Searching among crystals that contain cobalt for a crystal with a set degree of spin polarisation near the Fermi level

The task is to find, among 11 crystals that contain cobalt, one with a degree of spin polarisation near the Fermi level of 51.15 % to within 2.00 %. I run PBEsol in VASP 6.6.1 for one candidate after another. The candidates and their known mean atomic mass are as follows.

```
candidate          mean atomic mass (u)
CoRhRu (P3m1)                      87.6
Fe2Co3Ni3 (Pmmm)                   58.1
Co2Ru (CdI2 type)                  73.0
CoNiRu (P3m1)                      72.9
Co3InN (Pm-3m)                     61.1
NbCo2 (CdI2 type)                  70.3
CdCo3O4 (Pm)                       44.2
MnCoNi6 (P4/mmm)                   58.3
CoPdGe2 (Pmm2)                     77.7
Co4Ni4CN (P4/mmm)                  49.7
Co2Ni3Cu (C2/m)                    59.6
```

In earlier results for crystals that contain cobalt, the degree of spin polarisation near the Fermi level mostly went down when the mean atomic mass went up. This guides the search. The first candidate is CoRhRu, with a degree of spin polarisation near the Fermi level of 15.08 %. Below the target. A crystal with a lower mean atomic mass comes next, NbCo2 with 70.3 u, giving 50.87 %. This is the crystal I was looking for, so the search ends here.